## The effective hole mass of crystals that contain silicon and a search for a target value

The question here is which of 12 crystals that contain silicon has an effective hole mass of 2.52 mₑ, within 0.10 mₑ. The effective hole mass is calculated one candidate at a time with PBE in CP2K 2026.2. The minimum direct gap of each candidate is already known from earlier calculations and is listed in the table below.

```
candidate,structure,minimum direct gap (eV)
Si2P2O,Cmc2_1,1.8
HfSi6C7,R3m,1.4
HfSiSn2O8,C2/m,2.0
In2SiGeO7,Pm,1.7
AlInSiGeO7,P1,2.8
ZrSi2GeO8,P3,4.4
HfSi2GeO8,R3m,3.8
Li2In2SiGe3O12,P1,2.8
TiSiPb2O6,Fm-3m,1.7
ZrSi4C5,R3m,0.7
SiPbC2,R3m,1.6
TiSi2SnO8,I-4m2,2.5
```

The choice of candidates was guided by a trend seen in earlier results for crystals that contain silicon: those with a larger minimum direct gap mostly have a larger effective hole mass. For the first candidate, HfSiSn2O8, the calculated effective hole mass is 1.83 mₑ. This is too low, so the next candidate has a larger minimum direct gap: TiSi2SnO8, with 2.5 eV. It gives 2.04 mₑ. A linear estimate points to a minimum direct gap of about 3.6 eV. Among the remaining crystals, HfSi2GeO8 is closest (3.8 eV). For it, 1.78 mₑ is found. The result for HfSi2GeO8 does not follow the rule of thumb and lies further from the target. This means that other things besides the minimum direct gap play a part, and the search goes on. Since the result is below the target, a crystal with a larger minimum direct gap is chosen next. This is ZrSi2GeO8, whose minimum direct gap is 4.4 eV, and it gives 2.54 mₑ. This is within the tolerance of the target, so this crystal is the one that was looked for.